We seek a crystal among 11 crystals of three elements with a minimum direct gap of 3.2 eV, within 0.2 eV. The minimum direct gap is computed for one candidate at a time. The calculations use LDA in GPAW. Before these calculations, the structures had been relaxed with PBEsol. The following table shows the mean atomic mass for each candidate. These values are known in advance.

<table>
<tr><th>candidate</th><th>structure</th><th>mean atomic mass (u)</th></tr>
<tr><td>CaHF</td><td>half-Heusler</td><td>20.03</td></tr>
<tr><td>LiRhO2</td><td>R-3m</td><td>35.46</td></tr>
<tr><td>CaY2Se4</td><td>spinel</td><td>76.25</td></tr>
<tr><td>Li2ICl</td><td>P3m1</td><td>44.06</td></tr>
<tr><td>YAl3O6</td><td>R3</td><td>26.58</td></tr>
<tr><td>Pb3SeS2</td><td>Immm</td><td>127.45</td></tr>
<tr><td>Pb5Te3Se2</td><td>C2/m</td><td>157.67</td></tr>
<tr><td>InAlN2</td><td>P-4m2</td><td>42.45</td></tr>
<tr><td>CuSbS2</td><td>Pnma</td><td>62.36</td></tr>
<tr><td>ZrTiO4</td><td>I4_1/a</td><td>33.85</td></tr>
<tr><td>PbAs2O6</td><td>P-31m</td><td>50.34</td></tr>
</table>

For crystals of three elements, mean atomic masses and minimum direct gaps mostly move in opposite directions in earlier results. So a higher mean atomic mass points to a smaller minimum direct gap. The choice follows this rule. The search begins with CuSbS2. It gives 0.8 eV. This is too low. So a crystal with a lower mean atomic mass comes next. That is CaHF, with a mean atomic mass of 20.03 u. It gives 4.8 eV. The linear estimate from the last two results is a mean atomic mass of about 36.96 u. The closest remaining candidate is LiRhO2, with 35.46 u. Its result is 1.4 eV. A straight line through the last two results puts the target at a mean atomic mass of about 27.29 u. Among those left, YAl3O6 comes nearest, at 26.58 u. It gives 5.0 eV. Draw a straight line through the last two points. It meets the target near a mean atomic mass of 31.02 u. ZrTiO4 is closest, at 33.85 u, and yields 3.3 eV. The result meets 3.2 eV. So this crystal is the answer.